The question is which of 11 crystals that contain zinc has an electronic permittivity of 6.53, within 0.20. The electronic permittivity is calculated for one candidate at a time with PBEsol in VASP. The following table lists the candidates together with their band gap, taken from earlier calculations.

```
candidate,band gap (eV)
CaZn2SeS2 (P3m1),1.568
HfZnO3 (R-3),3.914
Mg3ZnF8 (Immm),5.356
Mg3Zn3Te2Se4 (Cm),1.441
MgZnO2 (Fmm2),1.722
ZnSnBi2O6 (R3),3.018
K2MgZnF6 (Fm-3m),5.520
MgZnO2 (Pc),1.878
MgZnAl4S8 (F-43m),2.406
Mg3ZnTe4 (P-43m),1.837
MgHfZnSnO6 (R3),3.075
```

Among crystals that contain zinc, a larger band gap has mostly gone with a lower electronic permittivity in earlier results, and the choice is made accordingly.

For MgZnAl4S8, the first candidate, the calculation gives 6.11. Being below the target, the result points to a crystal with a smaller band gap. For MgZnO2 (Pc), with 1.878 eV, the calculation gives 3.73. Contrary to expectation, the calculation for MgZnO2 (Pc) moves the result away from the target. The band gap is therefore not decisive by itself. The search is continued. Since the value is too low, the search moves to a smaller band gap and takes Mg3Zn3Te2Se4 (1.441 eV), which yields 6.49. This is the crystal that was looked for, and the search stops here.